The task is to find which of 10 crystals that contain oxygen has a minimum direct gap of 6.326 eV, within 0.100 eV. The minimum direct gap is calculated for one candidate at a time with mBEEF in VASP 6.6.1. Each candidate's mean atomic mass is available in advance and appears in the table below.

```
candidate     structure  mean atomic mass (u)
Sr2TiO4          I4/mmm                    41
Rb2O       antifluorite                    62
SiO2           P4_12_12                    20
BaSnO3              R-3                    61
SiPbO4              I-4                    50
TiSnO4            I-4m2                    38
LaYIn2O6         P4/mmm                    55
Y2O3              P-3m1                    45
ZrSiO4            F-43m                    31
MgSc2HfO6            R3                    39
```

Among crystals that contain oxygen, a higher mean atomic mass mostly goes with a smaller minimum direct gap, according to earlier results. This guides the choice of candidates.

For Sr2TiO4, the first candidate, the result is 2.660 eV. Too low. The next candidate, SiO2, has a lower mean atomic mass of 20 u and gives 6.283 eV. That is within the tolerance, which ends the search with this crystal.